**Tuning the film height of ZrS2 (single layer) through the biaxial strain in its plane**

For ZrS2 (single layer), the biaxial strain in its plane is to be found at which the film height comes to 3.080 Å, with a tolerance of 0.004 Å. The runs are done with PBEsol in VASP. No settings other than -1.5, 0, +1.5 and +3 % are accessible for the runs.

The search is started at 0 %, where 3.137 Å results. This is too high, and with one run it is not yet known which way to go. A second run is made at +3 %, giving 3.082 Å. The result lies close enough to the target, and no further runs are needed. In total, two runs were made.